## Controlling the mean nearest-neighbour distance of SnSeS (P3m1) through the strain along [11-20] under uniaxial stress

The aim was to find the strain along [11-20] under uniaxial stress at which the mean nearest-neighbour distance of SnSeS (P3m1) reached 2.604 Å within 0.002 Å. This was determined from PET-MAD-S 1.6+D3(BJ) calculations in UPET. The grid of settings comprised 0, +1.2, +2.4 and +3.6 % only.

Starting at 0 %, we obtained 2.627 Å. Since the result from the extreme setting used first was too high, all remaining candidates lay on one side of it. The run with +1.2 % followed and yielded 2.616 Å. According to a linear estimate based on the last two runs, the target lay at about +2.5 %. The next run was therefore made at +2.4 %, giving 2.604 Å. The result met the target of 2.604 Å within the tolerance, so no further runs were made.

All runs described above are listed in the table below in the order in which they were performed.

```
strain (%)  mean nearest-neighbour distance (Å)
0                                         2.627
1.2                                       2.616
2.4                                       2.604
```